This search covers 9 crystals of space group Cm. The goal is a minimum direct gap of 0.693 eV, within 0.060 eV. Candidates are calculated one at a time with MS2 in GPAW. Before these calculations, all structures were relaxed with PBE. We already have the mean atomic mass of each candidate. The table shows these values.

| candidate | mean atomic mass (u) |
|---|---|
| Ga4As3P | 66.83 |
| AlGa3P4 | 45.01 |
| AlGaInP3 | 50.74 |
| Y2AlBN4 | 33.95 |
| Si5SnC6 | 27.60 |
| AlGa2BN4 | 29.16 |
| Ga4B3P7 | 37.72 |
| Ga4In4As3P5 | 69.86 |
| YAlGa2N4 | 38.92 |

For crystals of space group Cm, earlier results link two properties. A higher mean atomic mass mostly comes with a smaller minimum direct gap. We pick candidates with this in mind.

We begin with AlGaInP3, which gives 2.007 eV. The last result is too high. We therefore try Ga4In4As3P5, whose mean atomic mass of 69.86 u is higher. This gives 0.703 eV. The result is close enough to the target. This crystal is the answer.